We look for the biaxial strain in the (0001) plane that gives CaGaGeH (P3m1) a minimum direct gap of 0.895 eV, within 0.040 eV. Each run is a PBE calculation in GPAW. Runs were possible at a fixed set of settings only. These were -1, 0, +1 and +2 %.

The search begins at 0 %, with a result of 0.804 eV. The result is below the target. We need a second point to learn the direction. At +2 %, we get 0.384 eV. The value moved away from the target. The next run is at -1 %, in the other direction. The result is 0.987 eV. The best the search can offer is 0 %, with 0.804 eV. It is not within the tolerance. The target of 0.895 eV lies between the results for the neighbouring settings -1 % and 0 %. On a straight line between those results, it would be reached at about -0.5 %.